Search for the strain along [001] under uniaxial stress that yields a specified mean nearest-neighbour distance in TiW3 (P2/m)

The aim is to identify the strain along [001] under uniaxial stress for which the mean nearest-neighbour distance of TiW3 (P2/m) equals 2.7163 Å to within 0.0030 Å. This is addressed by calculations with UPET at the PET-MAD-S 1.6 level. The settings accessible to the calculations are restricted to -1.5, -0.75, 0, +0.75 and +1.5 %.

The initial run is performed at +1.5 % and gives 2.7384 Å. It is known that stretching a crystal usually moves its atoms apart. With the value so far too high, +0.75 % was therefore calculated next, giving 2.7310 Å. A linear estimate from the last two runs places the target at about -0.74 %. The calculation is therefore performed at -0.75 %, the closest available setting, and yields 2.7084 Å. A straight line through the last two results reaches the target at about -0.23 %. The nearest available setting, 0 %, gives 2.7210 Å. Between the neighbouring settings -0.75 % and 0 %, the calculated values enclose the target of 2.7163 Å, yet neither is close enough to it. Of the two, 0 % is closer, giving 2.7210 Å. The target is estimated by linear interpolation to be reached near -0.28 %.